**Mean nearest-neighbour distance of HfTiNi2O6 (R3) as a function of biaxial strain in the (0001) plane**

For HfTiNi2O6 (R3), the biaxial strain in the (0001) plane that gives a mean nearest-neighbour distance of 1.9488 Å within 0.0010 Å is determined with PBEsol, using Quantum ESPRESSO 7.5. Only the settings -1.6, -0.8, 0, +0.8 and +1.6 % are available for runs.

A value of 1.9623 Å results from the initial run at 0 %.

Because stretching a crystal usually moves its atoms apart, and the value so far is too high, the search was moved to -1.6 %. A value of 1.9481 Å was found. The result is close enough to 1.9488 Å, so the search is ended. In total, two runs were made.